The question is which of 10 crystals that contain iron has a volume per atom of 18.8 Å³, within 0.3 Å³. I calculated the volume per atom for one candidate at a time, with PBEsol in the unnamed code.

The mean atomic mass is already known for each candidate. Here it is:

| candidate | mean atomic mass (u) |
|---|---|
| FeNi (Fmmm) | 57 |
| ZnFeSb2 (P-3m1) | 91 |
| Mn2Fe2CoNiPt2 (Pm) | 91 |
| AlIn2Fe3Co6 (Immm) | 65 |
| Fe3Ni4Pd3Pt2 (P2/m) | 93 |
| MnFeC2O6 (R32) | 23 |
| FeCu (R-3m) | 60 |
| SrFe2As2 (I4/mmm) | 70 |
| MnFe2Ni6Pd3 (Pmm2) | 70 |
| Fe5Co2Ni3 (P2/m) | 57 |

Among crystals that contain iron, a higher mean atomic mass mostly goes with a larger volume per atom. That is what earlier results show. It guided my choice here.

1. The search began with MnFeC2O6. That gives 9.7 Å³.
2. That is too low. So the next candidate has a higher mean atomic mass: ZnFeSb2, at 91 u. It gives 18.9 Å³.

That settles it, after two runs in total.